Task: find the strain along [001] under uniaxial stress at which the density of Hf2TiWO8 (Cmm2) reaches 8.20 g/cm³ within 0.01 g/cm³, using PET-OMat-S calculations in UPET. The search is restricted to the settings -3.6, -2.4, -1.2 and 0 %.

The run at 0 % comes out at 8.18 g/cm³.

Stretching a crystal usually lowers its density. With the value too low, the search moves to −1.2 %, which gives 8.21 g/cm³. This lies within the tolerance. Done after two runs.